**Searching films with (100) faces for a target ionisation energy**

Which of 14 films with (100) faces has an ionisation energy of 7.7 eV, within 0.1 eV? We calculate the ionisation energy for one candidate at a time, using PBE in VASP.

For each candidate, the mean nearest-neighbour distance is already known from earlier calculations. The table shows these values.

```json
[
  {"candidate": "CdPbTe2(100)", "crystal structure": "Pmn2_1", "film": "4.6 Å", "mean nearest-neighbour distance (Å)": 2.99},
  {"candidate": "Ga6AsP5(100)", "crystal structure": "C2", "film": "11.8 Å", "mean nearest-neighbour distance (Å)": 2.37},
  {"candidate": "Sr3Cd3Ge3Te8Se4(100)", "crystal structure": "–", "film": "13 Å, Se at the surface", "mean nearest-neighbour distance (Å)": 2.70},
  {"candidate": "Ga3SbAsP(100)", "crystal structure": "Imm2", "film": "4.1 Å", "mean nearest-neighbour distance (Å)": 2.41},
  {"candidate": "MgCd4TeS4(100)", "crystal structure": "I-4m2", "film": "4.3 Å", "mean nearest-neighbour distance (Å)": 2.49},
  {"candidate": "SnSiO4(100)", "crystal structure": "P2_1", "film": "13.9 Å", "mean nearest-neighbour distance (Å)": 1.69},
  {"candidate": "AlIn4P5(100)", "crystal structure": "Imm2", "film": "4.1 Å", "mean nearest-neighbour distance (Å)": 2.44},
  {"candidate": "In4SeS5(100)", "crystal structure": "C2", "film": "14.6 Å", "mean nearest-neighbour distance (Å)": 2.57},
  {"candidate": "Ga5Sb2As3(100)", "crystal structure": "C2", "film": "18.8 Å", "mean nearest-neighbour distance (Å)": 2.55},
  {"candidate": "GeSnO4(100)", "crystal structure": "Cmmm", "film": "9.8 Å", "mean nearest-neighbour distance (Å)": 1.93},
  {"candidate": "ScInO3(100)", "crystal structure": "C2/m", "film": "17.5 Å", "mean nearest-neighbour distance (Å)": 2.07},
  {"candidate": "TiSnPb2O6(100)", "crystal structure": "I4/m", "film": "8.5 Å", "mean nearest-neighbour distance (Å)": 2.06},
  {"candidate": "Zn4CdTe4S(100)", "crystal structure": "Imm2", "film": "8.7 Å", "mean nearest-neighbour distance (Å)": 2.53},
  {"candidate": "Al5P4N(100)", "crystal structure": "Imm2", "film": "7.5 Å", "mean nearest-neighbour distance (Å)": 2.16}
]
```

Earlier results for films with (100) faces show a trend. Those with a larger mean nearest-neighbour distance mostly have a lower ionisation energy. I used this to choose the next candidate.

1. First we calculate Al5P4N(100). It gives 5.6 eV.
2. This is too low. So we pick a crystal with a smaller mean nearest-neighbour distance: SnSiO4(100), with 1.69 Å. It gives 8.1 eV.
3. This is too high. So we pick a crystal with a larger mean nearest-neighbour distance: GeSnO4(100), with 1.93 Å. It gives 7.7 eV.

This is within the tolerance of the target. So this is the crystal we were looking for.